Using SevenNet-0 in SevenNet, we search for the biaxial strain in the (0001) plane at which Sn3TeSe2 (P-3m1) has a volume per atom of 29.515 Å³, to within 0.020 Å³. Calculations are available only at -0.75, 0, +0.75 and +1.5 %.

We begin at 0 %, which gives 29.358 Å³.

The value so far is too low. Since stretching a crystal usually gives it more volume, the next run used +0.75 %, which gave 29.512 Å³. This result lies within the tolerance, which ends the search after two runs.